Finding the share of Bi replaced by Sb that gives NaBiSe2 (Fd-3m) a chosen density

In this search, the setting that changes is the share of Bi replaced by Sb, and the goal is a density of 5.580 g/cm³ for NaBiSe2 (Fd-3m), within 0.060 g/cm³. All runs use MACE-MPA-0 in MACE. It helps to keep in mind that the calculations cover just 0, 25, 50, 75 and 100 %, and nothing beyond these settings.

A first calculation at 0 % yields 5.876 g/cm³. The first run already used a setting at one end of the available range, and its result came out too high. That leaves only settings on one side to try, so the next run uses 50 %. It gives 5.326 g/cm³.

The last two points, joined by a straight line, suggest about 27 %. So the next run is at 25 %, the nearest setting, with a result of 5.604 g/cm³. This run, at 25 %, gives 5.604 g/cm³ and meets the target. In all, three runs were needed.